The task is to find, among 9 crystals of space group P4/m, a crystal with an elastic constant C44 of 32.65 GPa, within 3.00 GPa. We calculate the elastic constant C44 for one candidate after another, with SevenNet-0 in SevenNet. From earlier calculations, the mean nearest-neighbour distance of each candidate is already known. The values are listed below.

```
candidate   mean nearest-neighbour distance (Å)
In5Ni4Cu                                   2.71
La4InGe4Sn                                 2.90
Al5Co4Ni                                   2.47
HfSnPb2O6                                  2.21
MnFeMo4B4                                  2.15
Sr2HfTiO6                                  2.13
La4InSi4Sn                                 2.82
Sr2HfSnO6                                  2.19
Al5Ni4Cu                                   2.50
```

In earlier results for crystals of space group P4/m, crystals whose mean nearest-neighbour distance is larger mostly have an elastic constant C44 that is lower. This gives us a reasonable order in which to try the candidates.

The calculation for Al5Co4Ni comes first and gives 99.41 GPa. The result is above the target. We therefore choose a candidate with a larger mean nearest-neighbour distance, namely La4InGe4Sn at 2.90 Å, and obtain 24.38 GPa. From a linear estimate based on the last two runs, the target should lie at a mean nearest-neighbour distance near 2.85 Å. The closest candidate left is La4InSi4Sn, with 2.82 Å. Its result is 33.29 GPa. Since this falls within the tolerance, this crystal is the answer, found after three runs.